**Screening sheets that contain bromine by electron affinity**

Which of 8 sheets that contain bromine has an electron affinity of 4.92 eV, within 0.06 eV? The electron affinity is calculated for one candidate at a time with r2SCAN+rVV10 in VASP.

The table below lists the mean nearest-neighbour distance for each candidate. These values come from earlier calculations.

| candidate | form | mean nearest-neighbour distance (Å) |
|---|---|---|
| PbBr2 | 3 layers | 3.031 |
| CrCoS2Br2 | 2 layers | 2.339 |
| CrSBr | 2 layers | 2.428 |
| NiBr2 | 2 layers | 2.539 |
| CdBr2 | single layer | 2.788 |
| CrBr3 | 2 layers | 2.504 |
| TiBr2 | single layer | 2.596 |
| Bi2BrClO2 | single layer | 2.584 |

Earlier results for sheets that contain bromine show that those with a larger mean nearest-neighbour distance mostly have a smaller electron affinity. This rule guides the choice of the next candidate. Starting with CdBr2, we obtain 3.64 eV. The value is short of the target, so a crystal with a smaller mean nearest-neighbour distance comes next. For CrSBr, with 2.428 Å, the result is 5.55 eV. From the last two results, a straight line points to a mean nearest-neighbour distance near 2.547 Å. NiBr2 is nearest among those left, with 2.539 Å, and gives 4.93 eV. This crystal meets the target of 4.92 eV within the tolerance. The search ends here, after three runs.